There are 14 crystals that contain tantalum. We need one with a phonon-limited resistivity at 300 K of 17 μΩ cm within 1 μΩ cm. Each candidate is run separately with PBEsol in the unnamed plane-wave code.

The candidates and their Fermi velocity, as found in earlier calculations, are as follows.

| candidate | structure | mean Fermi velocity (×10⁵ m/s) |
|---|---|---|
| TaVRuW | F-43m | 3.04 |
| TaNb3 | Fm-3m | 5.34 |
| ZrTaC2 | P4/mmm | 7.52 |
| MgTaPt2 | P4/mmm | 6.46 |
| TaSiC2 | P3m1 | 3.35 |
| TaRh3 | Cu3Au type | 5.36 |
| TaVW2 | P4/mmm | 5.93 |
| TaNb2W | F-43m | 6.15 |
| TaNb2 | I4/mmm | 4.93 |
| TaMo2 | I4/mmm | 7.96 |
| TaMo3 | P4/mmm | 6.82 |
| TaWMo2 | Cmm2 | 7.08 |
| TaAlC2 | R-3m | 7.58 |
| Ta2CuIr | I4/mmm | 4.49 |

Earlier results on crystals that contain tantalum are used here. In that group, the phonon-limited resistivity at 300 K is mostly lower where the Fermi velocity is higher.

We start with TaRh3. Result: 8 μΩ cm.

Too low, so we look for a lower Fermi velocity. Ta2CuIr has 4.49 ×10⁵ m/s. It gives 23 μΩ cm.

The last two results, on a straight line, point to a Fermi velocity of about 4.84 ×10⁵ m/s. TaNb2 (4.93 ×10⁵ m/s) is nearest and gives 18 μΩ cm.

That matches the target of 17 μΩ cm. This is the crystal sought.